### Crystals that contain antimony screened for a prescribed mean nearest-neighbour distance

Among 11 crystals that contain antimony, the one with a mean nearest-neighbour distance of 3.00 Å, within 0.04 Å, is sought. The mean nearest-neighbour distance is calculated with PBE in GPAW 26.7.0 for one candidate at a time.

The following table gives the known mean atomic mass of every candidate.

| candidate | mean atomic mass (u) |
|---|---|
| CdSb (rock salt) | 117.09 |
| LaAgSb2 (P4/nmm) | 122.58 |
| Ba2SbF (P4/mmm) | 103.85 |
| SrMnFeSbO6 (R3) | 41.62 |
| AlGa4SbAs4 (Cm) | 72.73 |
| InSb (rock salt) | 118.29 |
| In6SbAs4P (R3) | 95.11 |
| Al2Ga2Sb3As (Cm) | 79.20 |
| B2SbAs (R3m) | 54.58 |
| Mn4SbAs3 (P-6m2) | 70.78 |
| Sb3As (R-3m) | 110.05 |

Candidates are selected using a trend found in earlier results for crystals that contain antimony: those with a higher mean atomic mass mostly have a larger mean nearest-neighbour distance.

The calculation of InSb is carried out first and gives 3.06 Å. A lower mean atomic mass is sought in the next candidate because the last result lies above the target. This leads to CdSb, with 117.09 u, which gives 3.00 Å. With this result inside the tolerance, the crystal is identified as the one sought, after two runs.